The question is at which share of Ga replaced by In the volume per atom of Ga3As2P (Imm2) reaches 26.7 Å³, within 0.3 Å³. Calculations with PET-OMat-S in UPET answer it. Runs are available only at 0, 33.3, 66.7 and 100 %.

The first run, at 100 %, gives 28.5 Å³. The starting setting was the most extreme one available. Its value exceeded the target. Settings on the far side do not exist, so the search moved the other way. With 66.7 %, the value is 26.5 Å³. This value lies close enough to the target of 26.7 Å³. The search is complete.